# Screening films with (100) faces by ionisation energy

Among 10 films with (100) faces, the aim was an ionisation energy of 6.578 eV to within 0.200 eV. Each candidate was calculated in turn with LAK in VASP 6.6.1. Structural relaxation had been done separately, with PBE. The band gap of each candidate was known from earlier calculations:

```
candidate	crystal structure	film	band gap (eV)
Pb3TeSe2(100)	Immm	8.9 Å	1.07
ZrO2(100)	P4_2/nmc	9.1 Å	3.38
In5Sb3As2(100)	I-4m2	9.2 Å	0.91
LaAlO3(100)	I4/mcm	10.8 Å	4.27
TiO2(100)	C2/m	11.7 Å	3.33
CO2(100)	P4_12_12	8.2 Å	5.76
AlB2N3(100)	Imm2	8.2 Å	2.96
LaSbSe2O(100)	P4/nmm	8.1 Å	1.14
GeO2(100)	rutile	9.0 Å	2.78
ZnSb(100)	Pbca	9.4 Å	1.12
```

Earlier results for films with (100) faces showed that those with a larger band gap mostly had a higher ionisation energy, and this guided the choice.

1. We started with ZrO2(100), which gave 5.393 eV.
2. The value fell short of the target, so we moved to a larger band gap and took LaAlO3(100) (4.27 eV), which gave 6.454 eV.

It met the target of 6.578 eV, so no further crystals were examined.